At which biaxial strain in the (0001) plane does the density of Al2Cu (P-3m1) reach 4.58 g/cm³, within 0.01 g/cm³? We answer this with EAM calculations in LAMMPS 22 Jul 2025. The calculations cover only the settings -2, -1, 0, +1 and +2 %.

A first calculation at 0 % returns 4.72 g/cm³. So far the value is too high. Given that stretching a crystal usually lowers its density, the search turns to +2 %, where the calculation yields 4.58 g/cm³. After two runs, the setting +2 % yields 4.58 g/cm³ and so meets the target.